Using VASP at the PBE level, we search for the biaxial strain in the (010) plane at which the minimum direct gap of Cd2B2O5 (P-1) equals 2.43 eV within 0.01 eV. In the present work, only the settings 0, +0.5, +1 and +1.5 % were accessible to calculation.

A first calculation is made at 0 %, giving 2.47 eV. A result that is too high at the outermost setting leaves only one direction open. The subsequent run therefore used +0.5 %, for which the value was 2.43 eV. The value thus meets the target of 2.43 eV within the stated tolerance, and the search ends here after two runs.